Using VASP 6.6.1 at the r2SCAN level, we search for the biaxial strain in the (001) plane at which Ba2TaAlO6 (P4/mmm) attains a band gap of 1.148 eV, to within 0.005 eV. Structural relaxation was carried out beforehand at the PBEsol level. The settings considered here are limited to -2, -1, 0, +1 and +2 %.

The search begins at 0 %, where the value is 1.190 eV.

The value is too high. Since one run alone does not show which way to proceed, a further run is made at -2 %, which yields 1.237 eV.

The last two runs, joined by a straight line, indicate a setting of about +1.8 %. The nearest available choice is +2 %, returning 1.147 eV.

The target is reproduced within the tolerance, and the search terminates at this point.